This study searches 14 crystals that contain barium for a volume per atom of 16.2 Å³ within 0.8 Å³. Each candidate is evaluated in turn with PBEsol as implemented in Quantum ESPRESSO. The candidates and their known values of the mean atomic mass are given in the following table.

| candidate | structure | mean atomic mass (u) |
|---|---|---|
| BaGeO3 | R-3m | 51.6 |
| Ba2CuO3 | Immm | 64.4 |
| Ba2NbSbTe6 | P-3m1 | 125.5 |
| Ba3Al3SiGe2H3 | R3 | 55.8 |
| BaCaF4 | R-3m | 42.2 |
| BaSrCl4 | P4/mmm | 61.1 |
| Ba2ZrTiTe6 | P-3m1 | 117.9 |
| Ba2TiVO6 | P4/mmm | 46.9 |
| BaPb3S4O12 | Pm | 54.0 |
| BaSrZrHfO6 | P4mm | 59.1 |
| Ba3SrTa2O9 | P-3m1 | 67.0 |
| BaPt5 | P6/mmm | 185.5 |
| Ba2NiMoO6 | Fm-3m | 52.5 |
| BaCaTa2O6 | P4/mmm | 63.5 |

Previous results for crystals that contain barium reveal a positive correlation: those with a higher mean atomic mass mostly exhibit a larger volume per atom. This informs the order of evaluation.

1. The initial calculation, for BaSrCl4, returns a volume per atom of 29.6 Å³.
2. With the value too high, a lower mean atomic mass is sought, and BaCaF4 (42.2 u) is selected. It returns 16.4 Å³.

The target is reproduced within the tolerance, and this crystal is accordingly selected.